Calculations with PBEsol in GPAW are used to find the biaxial strain in the (001) plane for which SnO2 (rutile) attains a density of 6.97 g/cm³, to within 0.01 g/cm³. The settings considered here are restricted to -3, -2, -1 and 0 %.

A first calculation at 0 % gives 6.89 g/cm³.

It is known that stretching a crystal usually lowers its density. With the current value too low, the calculation was therefore repeated at −1 %, which yielded 6.97 g/cm³.

The result is therefore sufficiently close to the target of 6.97 g/cm³, and no further runs were needed.